Finding the strain along [100] under uniaxial stress at which NaMgF3 (Pnma) reaches a target minimum direct gap

At what strain along [100] under uniaxial stress does NaMgF3 (Pnma) reach a minimum direct gap of 7.79 eV, within 0.01 eV? Calculations with r2SCAN in Quantum ESPRESSO 7.5 can answer that, as follows. For the structures themselves, a relaxation with PBEsol was done first, and these calculations start from it. The set of settings is fixed at 0, +1.5, +3 and +4.5 %, and runs outside that set are not possible.

The first calculation is at +1.5 % and yields 7.93 eV. Since the result is too high and a single run cannot tell the direction, I checked 0 % as well. The result there is 7.97 eV. That moved away from the target, so I went to the other side, to +4.5 %, which gives 7.79 eV. That counts as a match for the target, and the search is finished after three runs.